Calculations with MACE-MPA-0 in MACE 0.3.16 are used to identify which of 10 crystals of space group Fm-3m has a volume per atom of 48.1 Å³, within 0.9 Å³. The candidates are treated one at a time.

The following table gives the mean atomic mass of every candidate, which is known in advance.

```
candidate  mean atomic mass (u)
Ca2CrReO6                    41
Sr2CrReO6                    51
Ba2NbBiO6                    67
Cs2HfI6                     134
Ba2CrReO6                    61
Sc6Al2O                      38
K2SeBr6                      71
Ba2GaOsO6                    63
Cr3Si                        46
FeCo3                        58
```

Earlier results for crystals of space group Fm-3m show that those with a higher mean atomic mass mostly have a larger volume per atom. This guides the choice of candidates. For Sr2CrReO6, the first candidate, the calculated volume per atom is 12.4 Å³. This is too low, so a crystal with a higher mean atomic mass is taken next: Cs2HfI6, whose mean atomic mass is 134 u. It gives 48.3 Å³. This identifies the crystal sought, after two runs.